The task was to set the biaxial strain in the (001) plane so that Cu (fcc) had a density of 9.079 g/cm³, within 0.007 g/cm³. Calculations with EAM in LAMMPS 22 Jul 2025 answered it. Runs were possible only at -2.4, -1.6, -0.8 and 0 %.

A first run at 0 % came out at 8.934 g/cm³.

So far the result was too low. It is known that stretching a crystal usually lowers its density. That pointed to −0.8 % as the next setting. The run gave 8.976 g/cm³.

A straight line through the last two runs reached the target at about −2.76 %. The nearest available setting was −2.4 %. It gave 9.075 g/cm³.

This was within the tolerance. The search stopped.